This memo tracks a search on MnS (rock salt). The biaxial strain in the (001) plane is varied until the volume per atom is 16.5 Å³ within 0.1 Å³. All runs use PBE in VASP. The calculations cover -2.4, -1.2, 0, +1.2 and +2.4 %. No other settings are available.

We begin at +1.2 % and get 16.8 Å³.

Current result: too high. From physics, stretching a crystal usually gives it more volume. So the search moves to 0 %. Result: 16.5 Å³. This is within the tolerance. The search ends after two runs.